The question is at which biaxial strain in the (001) plane the mean nearest-neighbour distance of ZrHf4C2N3 (Imm2) reaches 2.2577 Å, within 0.0010 Å. We answer it with MACE-MPA-0 calculations in MACE. For this question, the choice is limited to -1, -0.5, 0, +0.5 and +1 %, since those are the only settings at which runs are possible.

Run 1 is at −0.5 % and yields 2.2527 Å. The current value is too low, and stretching a crystal usually moves its atoms apart. This points to +0.5 % as the next setting. The run gives 2.2629 Å. From a linear estimate through the last two points, the target should be reached at roughly −0.01 %. Running at the nearest setting, 0 %, gives 2.2578 Å. That meets the target within the tolerance, which ends the search after three runs.

The following table gives each run in turn, in the same order as they were made.

| strain (%) | mean nearest-neighbour distance (Å) |
|---|---|
| −0.5 | 2.2527 |
| 0.5 | 2.2629 |
| 0 | 2.2578 |